For TiSiC2 (P-4m2), the biaxial strain in the (110) plane is varied until the mean nearest-neighbour distance comes to 1.9319 Å within 0.0006 Å, with each run calculated by PBEsol in Quantum ESPRESSO 7.5. For now, the runs are limited to the settings -2.4, -1.6, -0.8 and 0 %.

The search begins at -2.4 %, which gives 1.9267 Å. The value so far is too low. Because stretching a crystal usually moves its atoms apart, the next run uses -0.8 %, which gives 1.9332 Å. Next, -1.6 % is chosen because it lies between -2.4 % and -0.8 %, whose results enclose the target. It gives 1.9300 Å. No available setting gives a result within the tolerance. The target 1.9319 Å falls between the results for -1.6 % and -0.8 %, two neighbours, and -0.8 % comes closest at 1.9332 Å. Interpolating in a straight line gives about -1.13 %.